Which of 11 crystals that contain nickel has a density of 4.4 g/cm³, within 0.3 g/cm³? The density is calculated for one candidate at a time, with PBEsol in the unnamed plane-wave code. The following table gives the known mean atomic mass of each candidate.

```
candidate          mean atomic mass (u)
Co2NiCu (Cm)                      60.03
Ni3PtW (Cm)                      111.00
Al6CoNiCu2 (P3m1)                 40.66
NiPdSiGe (Pmc2_1)                 66.46
BaSrNi6O8 (Immm)                  44.07
Ni2Ir2SiGe (P4mm)                100.42
Fe4Ni7Pt5 (Cmm2)                 100.60
Ni4SiGe (P-6m2)                   55.91
Al5CoNi (R3m)                     36.08
Al4CoNiPt2 (Amm2)                 76.96
FeNi (Pmma)                       57.27
```

For crystals that contain nickel, earlier results indicate that the mean atomic mass and the density mostly rise together. Candidates were therefore chosen on this basis.

1. For the first candidate, BaSrNi6O8, a value of 5.4 g/cm³ is found.
2. Since the value is too high, a candidate with a lower mean atomic mass is chosen. Al5CoNi (36.08 u) gives 4.3 g/cm³.

The target of 4.4 g/cm³ is matched within the tolerance by this crystal, and the search was closed after two runs.